This memo describes a search among 12 crystals of space group P4/mmm for one with a formation energy of -1.558 eV/atom, within 0.040 eV/atom. Candidates are calculated one by one with revPBE+D3(BJ) in CP2K.

The candidates and their volume per atom, as obtained in earlier calculations, are listed in the table below.

```
candidate   volume per atom (Å³)
Cs2LiSbBr6                  35.1
Rb2SnPbCl6                  35.4
Cs2LiBiBr6                  36.4
Rb2SnPbBr6                  40.6
MgHgS2                      19.1
ZnAg                        14.9
MgCdS2                      18.6
Cs2LiInBr6                  34.2
CsPbI2Br                    47.9
Cs2LiAsBr6                  32.3
Rb2SnPbI6                   48.9
InPbS2                      24.0
```

For crystals of space group P4/mmm, earlier results indicate that the formation energy is mostly lower where the volume per atom is larger. This trend is used to select the next candidate.

Starting with MgHgS2, the calculation yields a formation energy of -0.889 eV/atom. Since the result exceeds the target, the next candidate should have a larger volume per atom. This is Cs2LiSbBr6 (35.1 Å³), which gives -1.501 eV/atom. From a straight line through the previous two results, the target should lie at a volume per atom of about 36.6 Å³. The nearest remaining crystal, Cs2LiBiBr6 at 36.4 Å³, gives -1.548 eV/atom. This is the crystal in question, and no further candidates are examined.